**Finding the right strain along [010] under uniaxial stress for a chosen volume per atom in LaInO3 (Pnma)**

The question here is which strain along [010] under uniaxial stress brings the volume per atom of LaInO3 (Pnma) to 14.49 Å³, within 0.01 Å³. We answer it with MACE-MPA-0 calculations in MACE. The possible settings are -1.5, -0.75, 0, +0.75 and +1.5 %. Runs at other values are not an option.

To begin with, a run at 0 % gives 14.40 Å³. The value so far is too low. Since stretching a crystal usually gives it more volume, the next setting to try is +1.5 %, which gives 14.49 Å³. This is close enough to the target of 14.49 Å³, and the search stops.